### Finding the share of N replaced by Sb that gives GaIn3N4 (Pm) the wanted volume per atom

Task: find the share of N replaced by Sb at which the volume per atom of GaIn3N4 (Pm) reaches 35.30 Å³, within 1.00 Å³. We answer this with PET-OMat-S calculations in UPET 0.3.1. You can run the calculation at 0, 25, 50, 75 and 100 %, but at no other setting.

At 75 %, the first run gives 28.69 Å³.

Too low. With only one run, the direction is unknown. So we try 100 % next and get 34.92 Å³. This is close enough to 35.30 Å³. We stop after two runs.